# The minimum direct gap of GeO2 (P3_121) as a function of thickness of a film with (0001) faces

At what thickness of a film with (0001) faces is the minimum direct gap of GeO2 (P3_121) equal to 4.085 eV, within 0.050 eV? We settle this with HSE06@PBE calculations in GPAW. Before these calculations, the crystal structures were relaxed with a different method, LDA. Calculations can be done at 5.6, 7.5, 9.4 and 11.2 Å and at no other settings.

Our first calculation is at 11.2 Å, and it gives 5.051 eV. We started at the edge of the range and landed too high. From here the search can only go one way, so we try 7.5 Å. This gives 4.849 eV. Closer, but short of the target, so the next run is at 5.6 Å, a bit further. Result: 4.069 eV. That meets the target, so we stop after three runs.

For reference, every run from this section is collected in the following table, from first to last.

```
thickness (Å)  minimum direct gap (eV)
11.2                             5.051
7.5                              4.849
5.6                              4.069
```